Picking one of the crystals of two elements by its band gap

The goal is a band gap of 1.0 eV, within 0.1 eV, among 13 crystals of two elements. The candidates are calculated one by one with PBEsol+D3(BJ) in GPAW. Before these calculations, all structures were relaxed with PBE. The mean atomic mass is already known for every candidate and is listed below.

```
candidate    structure  mean atomic mass (u)
Ge3N4           P6_3/m                 39.13
SiO2             Fd-3m                 20.03
CdS        zinc blende                 72.23
AlH3              R-3c                  7.50
CuS           P4_2/mmc                 47.80
Al3Cu2           P-3m1                 41.61
GaP           wurtzite                 50.35
LuSe         rock salt                126.97
In2S3             R-3c                 65.16
CuO           P4_2/mmc                 39.77
NaHg              Cmcm                111.79
GaSb            P4/mmm                 95.74
Rb2S3           Cmc2_1                 53.42
```

For crystals of two elements, earlier results suggest that the mean atomic mass and the band gap mostly move in opposite directions, so those with a higher mean atomic mass tend to have a smaller band gap. This guides the choice.

The first candidate is GaSb, and its band gap comes out as 0.0 eV. Because the result is too low, we choose CdS next, whose mean atomic mass of 72.23 u is lower. Its value is 0.9 eV. Since the result agrees with the target value, 1.0 eV, within the tolerance, this is the crystal we wanted.